The target was a density of 5.529 g/cm³ for ZrSe2 (CdI2 type), with a tolerance of 0.008 g/cm³, and the setting to find was the biaxial strain in the (0001) plane. All runs used CHGNet 0.3.0+D3(BJ) in the chgnet package. Only the settings -1.5, -0.75, 0, +0.75 and +1.5 % were available for runs, so I could not check anything in between.

At 0 %, the first result was 5.488 g/cm³. With the result too low, I used the fact that stretching a crystal usually lowers its density to pick the side of the next step. −0.75 % gave 5.534 g/cm³.

With that run inside the tolerance, the search was complete after two runs. Between the runs, an interpolation put the exact value of 5.529 g/cm³ at around −0.668 %.